## Selection of a crystal by band gap from crystals that contain indium

Among 11 crystals that contain indium, one with a band gap of 1.61 eV, within 0.10 eV, is sought. The band gap is calculated for one candidate after another with mBJ in VASP. All calculations were performed on structures relaxed with PBEsol.

The table below gives the mean atomic mass, which is known beforehand for each candidate.

```
candidate          mean atomic mass (u)
In6BiSbAs2P2 (C2)                102.62
YGaIn2N4 (I-4)                    55.54
TaIn2SbO8 (Cm)                    55.03
GaIn3O6 (Pm)                      51.02
AlInP2 (Cm)                       50.94
GaInO3 (R3c)                      46.51
GaIn2N3 (P-3m1)                   56.90
InAlN2 (Pmn2_1)                   42.45
In2Cu2SeS3 (C2)                   66.49
In2Cd3GeO8 (Cm)                   54.82
AlInO3 (Cm)                       37.96
```

For crystals that contain indium, a higher mean atomic mass has mostly been found together with a smaller band gap. The next candidate is chosen on this basis.

1. For AlInO3, taken first, the band gap is found to be 3.86 eV.
2. Since the target has been exceeded, In2Cu2SeS3 is chosen for its higher mean atomic mass of 66.49 u, and it gives 0.64 eV.
3. Linear estimation from the last two results gives a mean atomic mass of about 57.90 u. The nearest remaining candidate, GaIn2N3 (56.90 u), is calculated and gives 1.55 eV.

The target value of 1.61 eV is reached with this crystal, after three runs in total.